# On the transverse speed of sound of crystals that contain strontium and the choice of a crystal with a set value

Which of 10 crystals that contain strontium comes to a transverse speed of sound of 4.3 km/s, within 0.1 km/s, was determined through successive SevenNet-l3i5 calculations in SevenNet, one candidate per run. Values of the mean nearest-neighbour distance from earlier calculations are available for all candidates and are given in the table.

```
candidate,mean nearest-neighbour distance (Å)
SrCa3 (Cu3Au type),4.00
Sr2HfRuO6 (C2/m),2.13
SrTl (CsCl type),3.56
Sr2TiGeO6 (Fm-3m),2.09
BaSrIN (R3m),2.93
Ba3SrZr4O12 (Pm),2.25
Sr2AlBiO6 (P4/mmm),2.12
SrHf2CdO6 (Fm-3m),2.23
SrHfCu10 (P6/mmm),2.55
Ba2SrSn3O9 (Cmmm),2.25
```

The choice was guided by earlier results for crystals that contain strontium, in which a larger mean nearest-neighbour distance usually accompanied a lower transverse speed of sound.

The search begins with BaSrIN, which gives 1.8 km/s. This is too low, so a crystal with a smaller mean nearest-neighbour distance is taken next: Sr2TiGeO6, with a mean nearest-neighbour distance of 2.09 Å. It gives 4.3 km/s. Its result meets the target of 4.3 km/s within the tolerance, which identifies it as the crystal sought.